Which of the crystals of space group Pmm2 has the wanted band gap?

The task is to find, among 14 crystals of space group Pmm2, a crystal whose band gap is 1.66 eV, to within 0.07 eV. Each candidate is calculated in turn with r2SCAN in GPAW.

We begin with what is already known. Earlier calculations provide the volume per atom for every candidate, and these values are collected here.

| candidate | volume per atom (Å³) |
|---|---|
| CdHgTeS | 30.3 |
| Co7Ni | 10.7 |
| HfVMo2N4 | 10.0 |
| GeSn6C5 | 17.7 |
| AlGa3SbAs3 | 24.3 |
| SrCaAsI | 44.7 |
| TiSnPb2O6 | 13.2 |
| Al3BSb2As2 | 23.4 |
| AlIn5As5P | 26.9 |
| Ta2WMoP4 | 15.1 |
| MgCdTeSe | 30.8 |
| AlInAsP | 24.2 |
| PdIrSi2 | 13.9 |
| IrMoSiGe | 14.0 |

For crystals of space group Pmm2, a larger volume per atom has mostly gone together with a larger band gap in earlier results. We use this to decide which candidate to try.

Our first choice is AlGa3SbAs3, and its band gap turns out to be 0.79 eV. Below the target: a larger volume per atom is needed, and MgCdTeSe, at 30.8 Å³, gives 1.70 eV. Since the result lies within the tolerance of the target, this is the crystal we were searching for.